The question for this part of the work was at what biaxial strain in the (001) plane the in-plane stress of W7Mo (C2/m) comes to 11.642 GPa, within 1.000 GPa. We answered it with PBEsol calculations in the unnamed code. The calculations could only be carried out at -2.4, -1.2, +1.2 and +2.4 %, so the answer has to be read from these settings.

The search opened with a run at −1.2 %, which gave −6.918 GPa.

Since more stretching needs more tensile stress, and the value found so far was too low, the search shifted to +1.2 %, where the result was 6.512 GPa.

Drawing a straight line through the two most recent results puts the target near +2.1 %. We therefore chose +2.4 %, which is as close as the settings allow, and found 12.216 GPa.

That is close enough to the target of 11.642 GPa, and no further runs were needed.

For reference, every run mentioned above is collected in the following table in the order it was carried out.

\begin{tabular}{lr}
\hline
strain (\%) & in-plane stress (GPa) \\
\hline
-1.2 & -6.918 \\
1.2 & 6.512 \\
2.4 & 12.216 \\
\hline
\end{tabular}